Which of these 10 crystals of space group P-6m2 has a Fermi velocity of 5.5 ×10⁵ m/s, within 0.2 ×10⁵ m/s? We find out by calculating one candidate after another with PBE in FLEUR MaX-R8.1.

For each candidate we already have the mean atomic mass:

| candidate | mean atomic mass (u) |
|---|---|
| MnCo3 | 57.93 |
| Pd2SnBi | 135.13 |
| InNi2Sb | 88.49 |
| Al2CuAg | 56.34 |
| OsBC | 71.02 |
| TaInS2 | 89.97 |
| Fe2PI | 67.39 |
| Al2CoCu | 44.11 |
| NbMoN2 | 54.22 |
| AlPb3 | 162.15 |

Earlier results for crystals of space group P-6m2 show that those with a higher mean atomic mass mostly have a higher Fermi velocity. That guides the choice here. The first crystal calculated is NbMoN2. Result: 3.8 ×10⁵ m/s. The result is below the target, so we move to a higher mean atomic mass. InNi2Sb has 88.49 u and gives 6.0 ×10⁵ m/s. The result is above the target, so we move to a lower mean atomic mass. OsBC has 71.02 u and gives 5.4 ×10⁵ m/s. That settles it. This crystal is the one looked for.